Which of 12 crystals of the Cu3Au type has a Debye temperature of 201.6 K, within 10.0 K? To answer this, PBE calculations are run in SIESTA 5.4.2 on one candidate after another.

Earlier calculations give the volume per atom for each candidate, as shown in the following table.

| candidate | volume per atom (Å³) |
|---|---|
| NbRu3 | 14.81 |
| GaPt3 | 15.40 |
| Zn3Mo | 14.15 |
| Ir3Si | 14.10 |
| NiAg3 | 16.13 |
| FePt3 | 14.95 |
| Cd3Pd | 18.99 |
| Ru3W | 14.42 |
| AlPt3 | 15.09 |
| Ru3Mo | 14.33 |
| InPt3 | 16.68 |
| YIn3 | 25.21 |

Among crystals of the Cu3Au type, earlier results show that those with a larger volume per atom mostly have a lower Debye temperature. This trend guided the choice of candidates. The first candidate is NiAg3, and its Debye temperature comes out as 226.4 K. The value exceeds the target, and the search therefore moves to a larger volume per atom. For InPt3, with a volume per atom of 16.68 Å³, the result is 246.2 K. The calculation for InPt3 departs from the expected trend and moves away from the target. This indicates that other factors besides the volume per atom play a part. The search continues with the remaining candidates. With the result too high, Cd3Pd is chosen next for its larger volume per atom of 18.99 Å³. It gives 206.4 K. This value meets the target within the tolerance, so this crystal is the one being looked for.